## Screening crystals that contain cadmium for a given bulk modulus

The aim is to find, among 10 crystals that contain cadmium, one with a bulk modulus of 119.5 GPa (tolerance 4.0 GPa). Each candidate is calculated in turn with SevenNet-0+D3(BJ) in SevenNet.

Each candidate's mean nearest-neighbour distance, from earlier calculations:

| candidate | structure | mean nearest-neighbour distance (Å) |
|---|---|---|
| MgZnCd2Se4 | P3m1 | 2.547 |
| MgZnCd2S4 | P3m1 | 2.424 |
| MgZn2CdO4 | P3m1 | 2.004 |
| MgZnCd2O4 | P3m1 | 2.036 |
| Zn3CdO4 | Cm | 2.013 |
| MgCdHg2Te4 | Pc | 2.802 |
| MgCd2HgTe4 | Pm | 2.800 |
| ZnCd2O3 | Imm2 | 2.065 |
| ZnCdSiGeO6 | R3 | 1.876 |
| MnZnCd2Te4 | Cm | 2.697 |

The choice is guided by earlier results for crystals that contain cadmium: where the mean nearest-neighbour distance is larger, the bulk modulus is mostly lower.

1. The first candidate is MnZnCd2Te4, with a bulk modulus of 41.5 GPa.
2. Since the value is too low, we pick MgZnCd2O4 with its smaller mean nearest-neighbour distance (2.036 Å) and obtain 108.2 GPa.
3. From a straight line through the last two points, the mean nearest-neighbour distance should be near 1.924 Å. We choose ZnCdSiGeO6, with 1.876 Å, and obtain 161.0 GPa.
4. The last two results, joined by a straight line, suggest a mean nearest-neighbour distance of roughly 2.002 Å. The remaining candidate nearest to it, MgZn2CdO4 at 2.004 Å, yields 119.3 GPa.

The result is within tolerance, so this is the crystal sought, and the search ends after four runs.